The search covers 11 crystals that contain lanthanum. Target: a band gap of 1.36 eV, within 0.20 eV. Each run is one LDA calculation in Quantum ESPRESSO 7.5 for one candidate. We already know the formation energy of every candidate from earlier calculations. Here they are.

<table>
<tr><th>candidate</th><th>formation energy (eV/atom)</th></tr>
<tr><td>Sr2LiLaTi4O12 (I4/mmm)</td><td>-3.4708</td></tr>
<tr><td>La4Te3S (Pm-3m)</td><td>-1.7096</td></tr>
<tr><td>La2AlGaO6 (P4/mmm)</td><td>-3.3692</td></tr>
<tr><td>NaLaTi2O6 (Pmm2)</td><td>-3.4255</td></tr>
<tr><td>La2NiSi3 (P-6m2)</td><td>-0.7358</td></tr>
<tr><td>La2TiRuO6 (P4/mmm)</td><td>-3.0362</td></tr>
<tr><td>LaYAl2O6 (R32)</td><td>-3.7168</td></tr>
<tr><td>RbLaF4 (R-3m)</td><td>-3.8998</td></tr>
<tr><td>La4P3Te (Pm-3m)</td><td>-1.5448</td></tr>
<tr><td>LaAl6 (Pm-3m)</td><td>0.6019</td></tr>
<tr><td>LaNbO4 (P-4m2)</td><td>-3.2029</td></tr>
</table>

Among crystals that contain lanthanum, earlier results link formation energy and band gap: those with a higher formation energy mostly have a smaller band gap. This helps us pick.

The first candidate is La4Te3S. Its band gap comes out at 0.00 eV.

Since the result is too low, we choose a crystal with a lower formation energy. This is La2TiRuO6, at -3.0362 eV/atom. Its result is 0.00 eV.

Below the target. Next candidate: LaYAl2O6, with a lower formation energy of -3.7168 eV/atom. Result: 4.53 eV.

A straight line through the last two results puts the target at a formation energy of about -3.2405 eV/atom. Of the remaining candidates, LaNbO4 comes nearest (-3.2029 eV/atom). It gives 1.35 eV.

That matches the target. The search stops here.